We sought which of 10 films with (110) faces has an ionisation energy of 5.324 eV, within 0.060 eV, calculating the ionisation energy one candidate at a time with r2SCAN in VASP 6.6.1. The geometries were taken from earlier relaxations performed with PBE.

The band gap of each candidate is known from earlier calculations and is listed in the following table.

| candidate | crystal structure | film | band gap (eV) |
|---|---|---|---|
| Mg5Zn2O7(110) | – | 10 Å, Zn at the surface | 1.59 |
| MgCdO2(110) | P4/mmm | 11.5 Å | 0.89 |
| CsK2I3(110) | – | 10 Å, K at the surface | 3.56 |
| NaCl(110) | rock salt | 18.1 Å | 5.14 |
| GeSiC2(110) | I-42d | 11.1 Å, H-capped | 2.38 |
| Mg4SnPb(110) | – | 10 Å, Sn at the surface | 0.33 |
| K2IBr(110) | P4/mmm | 14.8 Å | 4.01 |
| Mg3Zn2O5(110) | I4/mmm | 4.3 Å | 2.61 |
| InSb(110) | zinc blende | 11.7 Å | 0.77 |
| Ba2YTaO6(110) | Fm-3m | 12.0 Å | 2.88 |

Earlier results for films with (110) faces show that those with a larger band gap mostly have a higher ionisation energy. This guides the choice among the candidates. Calculated first, CsK2I3(110) has an ionisation energy of 5.452 eV. As the result is too high, Ba2YTaO6(110) was taken next because of its smaller band gap, 2.88 eV, and it gives 5.424 eV. A linear estimate from the last two results places the target near a band gap of 0.45 eV. The closest remaining candidate is Mg4SnPb(110), with 0.33 eV. It gives 3.718 eV. On a linear estimate from the two most recent results, the target corresponds to a band gap near 2.73 eV. The closest remaining candidate is Mg3Zn2O5(110), at 2.61 eV. Its result is 5.307 eV. Since this lies within the tolerance, this crystal is the one that was looked for, and four runs were needed in all.